The search described here concerns the biaxial strain in the (001) plane at which the effective electron mass of Sc2GeTe2Se2 (I-4m2) attains 0.467 mₑ, allowing a deviation of 0.004 mₑ. It relies on calculations with r2SCAN, run in VASP. For this purpose, computations are limited to the values -2, -1, 0, +1 and +2 %.

The search begins at +2 %, where the result is 0.539 mₑ. At the limit of the range the value obtained was higher than required. The search therefore moves inward to 0 %, for which the calculation gives 0.497 mₑ. Drawing a straight line through the two most recent runs gives an estimate of about -1.4 %. Of the available settings, -1 % lies nearest, and the run there gives 0.476 mₑ. The last step went in the right direction but not far enough. The next run is therefore made at -2 %, further along, and gives 0.457 mₑ. The target of 0.467 mₑ is bracketed by the results for -2 % and -1 %, which are neighbours among the available settings, and neither is within the tolerance. The setting -1 % comes nearest, with 0.476 mₑ, and a straight-line interpolation suggests that the target corresponds to about -1.5 %.